At which pressure does the mean nearest-neighbour distance of InPd (CsCl type) come to 2.866 Å, within 0.003 Å? This is answered with calculations in Quantum ESPRESSO 7.5, using PBE. We can run calculations at the following settings only: 0, 2.5, 5, 7.5 and 10 GPa.

The first run is at 10 GPa. It gives 2.797 Å. The current value is too low. From physics, pressure usually brings the atoms closer together. The search therefore moves to 5 GPa. This run gives 2.827 Å.

The last two runs define a straight line. That line meets the target at about -1.5 GPa. The next run is at the nearest available setting, 0 GPa, and gives 2.865 Å. That meets the target of 2.866 Å. No further runs are needed.